At which thickness of a film with (110) faces does the minimum direct gap of AlN (zinc blende) equal 2.659 eV, within 0.006 eV? The question is answered by PBE+D3(BJ) calculations in VASP 6.6.1. Before these calculations, the structures had been relaxed with PBE. Runs are restricted to the settings 4.7, 6.2, 7.8 and 9.3 Å.

A first calculation at 4.7 Å gives a value of 2.095 eV. The value from the first run was too low, and that run already used an extreme setting. So the search can only go one way. 6.2 Å comes next and gives 2.639 eV. The change was in the right direction but insufficient. Continuing to 9.3 Å gives 2.818 eV. With the target bracketed by the runs at 6.2 Å and 9.3 Å, the next run is placed at 7.8 Å, giving 2.655 eV. The run at 7.8 Å gives 2.655 eV, which meets the target. In total, four runs were made.